The target is an effective electron mass of 0.36 mₑ, with a tolerance of 0.03 mₑ, among 12 crystals of space group P3m1. Each candidate is calculated separately with LDA in CP2K 2026.2. The table lists the minimum direct gap for each candidate, as obtained in earlier calculations.

| candidate | minimum direct gap (eV) |
|---|---|
| LaYTe3 | 0.84 |
| MgZnSe2 | 1.46 |
| AlInTeSe | 0.36 |
| MgGeN2 | 0.37 |
| ZrPCl | 1.81 |
| Zn6Te5Se | 0.70 |
| ScAlB2N4 | 1.82 |
| ZnCd7S8 | 0.96 |
| Si4SnC5 | 2.40 |
| Al4As3P | 1.80 |
| Zn2Sn2SeS3 | 1.14 |
| AlGa2As2P | 1.05 |

The choice follows a trend seen in earlier results for crystals of space group P3m1: those with a larger minimum direct gap mostly have a larger effective electron mass as well.

The search begins with AlGa2As2P, which gives 0.07 mₑ. To bring the value up, the next candidate has a larger minimum direct gap: Al4As3P (1.80 eV). The result is 0.34 mₑ. The search ends with Al4As3P, whose value of 0.34 mₑ is within tolerance. It took two runs.